A crystal with a given minimum direct gap among crystals of four elements

Which of 12 crystals of four elements has a minimum direct gap of 1.62 eV, within 0.09 eV? The minimum direct gap is calculated with r2SCAN in GPAW 26.7.0, one candidate at a time. The geometries come from an earlier relaxation with PBE. Each candidate's mean atomic mass is known beforehand and given below.

| candidate | mean atomic mass (u) |
|---|---|
| SrCaTi2O6 (P4mm) | 32 |
| Mg2ZnCdSe4 (P4mm) | 68 |
| Zn3Cd5SeS7 (P3m1) | 66 |
| Zn4Te2SeS (Pm) | 78 |
| YScGa4N6 (Cm) | 41 |
| Li8GePbO8 (Amm2) | 26 |
| TiPbSO2 (P4mm) | 64 |
| K3Cr2AgO8 (P-3m1) | 33 |
| AlGa2As2P (Imm2) | 58 |
| ScGa3Cu4O8 (P-3m1) | 40 |
| Cs2PtI3Cl3 (R3m) | 105 |
| MgH4Cl2O2 (C2/m) | 15 |

In earlier results for crystals of four elements, mean atomic masses and minimum direct gaps mostly move in opposite directions, a higher mean atomic mass going with a smaller minimum direct gap. This guides the choice.

First: Zn4Te2SeS, giving 0.82 eV. The result is too low. TiPbSO2, with the lower mean atomic mass of 64 u, follows and gives 1.70 eV. This matches 1.62 eV within the tolerance, so this crystal is the one looked for.